Find the share of Si replaced by Sn for which the formation energy of TiSi3O8 (P3m1) is -2.1923 eV/atom, to within 0.0600 eV/atom. The formation energy comes from r2SCAN calculations in VASP 6.6.1. The available settings are 0, 33.3, 66.7 and 100 %. There are no runs at any other setting.

The first calculation, at 100 %, yields -1.8283 eV/atom. We started at one end of the settings and landed too high. So the search continues on the only side left, with 33.3 %, giving -2.6473 eV/atom.

Draw a straight line through the last two points: it hits the target near 70 %. We take 66.7 %, the closest setting, and get -2.2277 eV/atom. Inside the tolerance. The search finishes after three runs.